I search 10 crystals of space group Cm for an effective hole mass of 0.17 mₑ, within 0.01 mₑ, calculating each candidate in turn with r2SCAN in GPAW 26.7.0. Before these calculations, I relaxed the crystal structures with PBEsol. From earlier calculations I already have the band gap for every candidate:

```
candidate	band gap (eV)
Na2HgSiTeSe3	0.96
AlGa2In2BAs6	0.63
Ga2InP3	1.51
Al2AsP	2.11
Al2Ga4AsP5	1.78
TlGeI2Br	0.93
Ga3In3As2P4	0.80
RbGeI2Br	0.86
AlGa5As2P4	1.76
Sc5AlN6	1.09
```

For crystals of space group Cm, earlier results link a larger band gap to a larger effective hole mass in most cases. I pick candidates with this in mind.

1. My first run is for Ga2InP3, and the result is 0.29 mₑ.
2. Too high, so I move to a smaller band gap and pick Sc5AlN6 (1.09 eV). The result is 0.38 mₑ.
3. With Sc5AlN6 the result went the wrong way, which shows that the band gap is not the only factor. I carry on. Since the value lies above the target, we choose AlGa2In2BAs6, a crystal with a smaller band gap (0.63 eV). It returns 0.12 mₑ.
4. From the last two results, a linear estimate puts the target at a band gap of about 0.72 eV. Among the remaining crystals, Ga3In3As2P4 is closest with 0.80 eV. It gives 0.16 mₑ.

This is the crystal I was looking for, so the search ends here.